Here it is shown how the biaxial strain in the (0001) plane can be found at which the in-plane stress of GaInSbP (P3m1) equals -3.1 GPa to within 0.3 GPa. Each run is a calculation with MACE-MPA-0+D3(BJ) in MACE. It should be kept in mind that runs are possible at -2.4, -1.2, +1.2 and +2.4 % and at no other settings.

The first run is made at +2.4 %, and a value of 2.7 GPa is obtained. So far the result is too high. It is known that more stretching needs more tensile stress. Accordingly, +1.2 % is tried next, and 1.4 GPa is obtained.

By a linear estimate through the last two points, about -3.0 % would be needed. The run is therefore made at -2.4 %, the nearest available setting, and gives -3.1 GPa. The difference from the target, -3.1 GPa, is now within the tolerance, so the search can be ended.